# Dependence of the density of TiAlCoMo (Pmmm) on biaxial strain in the (010) plane

For TiAlCoMo (Pmmm), the biaxial strain in the (010) plane is sought that gives a density of 6.90 g/cm³, with a tolerance of 0.02 g/cm³. All runs use PBE in GPAW 26.7.0. Calculations can be carried out at the following settings only: -3, -1.5, 0, +1.5 and +3 %.

Run 1, at 0 %, gives 6.78 g/cm³.

The current result is too low. It is known that stretching a crystal usually lowers its density, so the search moves to -3 %, where the value is 7.00 g/cm³.

A straight line through the last two runs reaches the target at about -1.6 %. The nearest available setting is -1.5 %, which gives 6.89 g/cm³.

With this result inside the tolerance, the search is concluded.

For reference, the complete set of runs is given below in the order of execution.

| strain (%) | density (g/cm³) |
|---|---|
| 0 | 6.78 |
| -3 | 7.00 |
| -1.5 | 6.89 |